Tuning the density of Al2O3 (R-3) by biaxial strain in the (0001) plane

At which biaxial strain in the (0001) plane does Al2O3 (R-3) have a density of 3.97 g/cm³, within 0.01 g/cm³? This is determined with rigid-ion Morse calculations in LAMMPS 22 Jul 2025. The available settings are limited to -0.8, 0, +0.8 and +1.6 %. No other values can be run.

Run 1 is at +1.6 %: 3.84 g/cm³.
The value is too low. Since stretching a crystal usually lowers its density, the next run uses 0 %, which gives 3.93 g/cm³.
The last two runs, joined by a straight line, meet the target at roughly −0.71 %. The next run is at −0.8 %: 3.97 g/cm³.
With this result inside the tolerance, the search ends. It took three runs.